## Picking one of the crystals that contain oxygen by its band gap

Using LAK in VASP 6.6.1, I went through 11 crystals that contain oxygen one at a time to find one with a band gap of 2.102 eV, allowing 0.200 eV. The structures were not relaxed in these runs, as that had already been done with PBE. For every candidate the mean atomic mass was already available, as listed below.

| candidate | structure | mean atomic mass (u) |
|---|---|---|
| MgTi2O5 | Cmcm | 25.00 |
| LaB3O6 | C2 | 26.73 |
| LaAlO3 | I4/mcm | 42.78 |
| Ba2ZrTaO6 | P4/mmm | 64.28 |
| Hf2Si4SnPbO16 | Imm2 | 43.80 |
| NaLaZr2O6 | I-42m | 44.03 |
| Sr3Ti2SnO9 | P4/mmm | 41.42 |
| HgSO4 | F-43m | 49.44 |
| La4N2O3 | P-6m2 | 70.18 |
| BaSrRu2O6 | Imm2 | 52.31 |
| HfNb2O6 | C222 | 51.14 |

Earlier results for crystals that contain oxygen showed that those with a higher mean atomic mass mostly had a smaller band gap, so I used that to guide the choice.

I started with La4N2O3, which gave 0.448 eV.

The result was below the target, so the next candidate needed a lower mean atomic mass. I chose Ba2ZrTaO6 (64.28 u), which gave 0.000 eV.

The step to Ba2ZrTaO6 led away from the target, against expectation, so the mean atomic mass did not tell the whole story. The search continued. Since the value was too low, I went for HgSO4, with a lower mean atomic mass of 49.44 u. It came out at 2.142 eV.

The result was within the tolerance, so the search among the crystals ended here after three runs.